## A screen of crystals of space group Cc by band gap

We looked for a crystal among 11 crystals of space group Cc whose band gap is 2.179 eV, with a tolerance of 0.100 eV. Each candidate was calculated in turn with r2SCAN+rVV10 in VASP. All crystal structures come from an earlier relaxation with PBEsol.

The known mean atomic mass values of the candidates are these:

| candidate | mean atomic mass (u) |
|---|---|
| Al2S3 | 30.03 |
| Cu2SnS3 | 57.00 |
| Cd4SiS6 | 60.92 |
| AlGaSbN3 | 43.41 |
| In2S3 | 65.16 |
| Cd3TeSeS | 95.98 |
| Ga3InAs4 | 77.96 |
| AlGaInN3 | 42.26 |
| AlGa2P3 | 43.23 |
| GaAgSeS | 72.16 |
| ScBiO3 | 60.39 |

To pick candidates, we used a trend from earlier results for crystals of space group Cc. There, a higher mean atomic mass mostly comes with a smaller band gap.

We started with Cd3TeSeS, which gives 0.965 eV.

The value is below the target, so we picked GaAgSeS, which has a lower mean atomic mass (72.16 u). Its result is 1.005 eV.

That falls short of the target. Moving to a lower mean atomic mass, we tried Cu2SnS3 at 57.00 u, which gives 0.000 eV.

The result for Cu2SnS3 is further from the target than before, which the rule of thumb did not predict. The mean atomic mass is only part of the story, and the search goes on. A lower mean atomic mass is sought in the next candidate because the last result lies below the target. This leads to Al2S3, with 30.03 u, which gives 3.367 eV.

Drawing a straight line through the two latest results, we expect the target near a mean atomic mass of 39.55 u. The closest remaining candidate is AlGaInN3 at 42.26 u, which gives 2.113 eV.

This crystal fits the target of 2.179 eV, and the search ends after five runs.